I look among 11 crystals that contain carbon for one with a formation energy of -0.342 eV/atom, to within 0.060 eV/atom. Each candidate is calculated in turn with r2SCAN in GPAW 26.7.0. Table of volume per atom for the candidates, taken from earlier calculations:

| candidate | structure | volume per atom (Å³) |
|---|---|---|
| Ta2VMoC4 | C2/m | 10.437 |
| Ta2Nb2CN3 | I4/mmm | 10.803 |
| Ta3W3C5 | Cm | 11.357 |
| ZnCdC2O6 | R-3 | 10.343 |
| Ba2Li2CS | P-6m2 | 22.224 |
| SnPb3C2 | P-3m1 | 25.079 |
| Si3Ge2SnC2 | Pm | 16.663 |
| TiMoCN | R3m | 10.017 |
| NbW2C3 | P3m1 | 12.998 |
| In2Co6CN | Fm-3m | 11.306 |
| Zr6C5N | P-3m1 | 12.897 |

Among crystals that contain carbon, a larger volume per atom has mostly gone with a higher formation energy in earlier results, so I let the volume per atom guide my choice. I start with NbW2C3: 0.259 eV/atom. Too high. I switch to a smaller volume per atom, choosing TiMoCN at 10.017 Å³: -0.852 eV/atom. Drawing a straight line through the last two points, I expect the target near a volume per atom of 11.385 Å³. I take Ta3W3C5 (11.357 Å³) and get -0.309 eV/atom. This crystal meets the target of -0.342 eV/atom, and the search is over.